# The volume per atom across crystals of space group Cm: a search for a set value

This search looks for a crystal with a volume per atom of 22.66 Å³, within 0.50 Å³, among 15 crystals of space group Cm. Each candidate is calculated separately with GFN1-xTB as implemented in tblite. For each candidate, the mean atomic mass is known in advance. The values are as follows.

| candidate | mean atomic mass (u) |
|---|---|
| InB5As6 | 51.5 |
| Al3Ga2SbP4 | 46.6 |
| Be2TeSe | 56.1 |
| AlGa4As5 | 68.0 |
| Al8GaInP10 | 35.5 |
| Si4Ge4Sn3Pb | 80.5 |
| AlB5PN5 | 15.2 |
| Ga2In3As2P3 | 72.7 |
| Si7Ge4Sn3 | 60.2 |
| GaB5PN5 | 18.7 |
| Al2In3P5 | 55.3 |
| Al3InAs3P | 56.4 |
| Al8SbP7 | 34.7 |
| AlB5AsN5 | 18.8 |
| Si9SnC2 | 33.0 |

Earlier results for crystals of space group Cm show that those with a higher mean atomic mass mostly have a larger volume per atom. This guides the choice of candidates.

The first candidate is Be2TeSe, with a calculated volume per atom of 19.25 Å³.

As the result lies below the target, AlGa4As5 is chosen next for its higher mean atomic mass of 68.0 u. It yields 23.59 Å³.

A straight line through the last two results places the target at a mean atomic mass of about 65.5 u. Of the remaining candidates, Si7Ge4Sn3 comes closest, at 60.2 u, and gives 24.49 Å³.

Contrary to expectation from the mean atomic mass, the result for Si7Ge4Sn3 is further from the target. The search proceeds with the remaining candidates. As the result lies above the target, Al3InAs3P is chosen next for its lower mean atomic mass of 56.4 u. It yields 22.52 Å³.

This meets the target within the tolerance, and the crystal sought is thus identified.